We search for the strain along [11-20] under uniaxial stress at which the uniaxial stress of Te (P3_121) reaches -0.239 GPa within 0.050 GPa, using PBE+D3(BJ) calculations in VASP. The available settings are limited to -1.5, -0.75, +0.75 and +1.5 %.

We start at +1.5 % and obtain 0.419 GPa. So far the result is too high. From physics, more stretching needs more tensile stress. This points to +0.75 %, and the run gives 0.221 GPa. A linear estimate from the last two runs places the target near -0.99 %. We run the closest available setting, -0.75 %, and obtain -0.243 GPa. The result meets the target of -0.239 GPa within the tolerance, so the search stops after three runs.